# Tuning the density of WMo3N4 (P-6m2) through the share of Mo replaced by Ta

Calculations with r2SCAN in the unnamed plane-wave code are used to find the share of Mo replaced by Ta at which WMo3N4 (P-6m2) has a density of 13.147 g/cm³, to within 0.300 g/cm³. The choice is limited to 0, 33.3, 66.7 and 100 %, because runs were possible only at these settings.

At 100 %, the first calculation gives 15.318 g/cm³. With the first run at the limit of the range and its value too high, only the settings on the far side were left to try. 66.7 % came next and gave 13.858 g/cm³.

This moved toward the target without reaching it, so we go further to 0 %, which gives 10.827 g/cm³. Since the results at 0 % and 66.7 % are on opposite sides of the target, 33.3 % is tried next and gives 12.361 g/cm³. The search ended without a match. Between the adjacent settings 33.3 % and 66.7 % the result passes 13.147 g/cm³, but neither setting is within the tolerance. The best is 66.7 %, with 13.858 g/cm³, and a straight line between the two points reaches the target at about 51 %.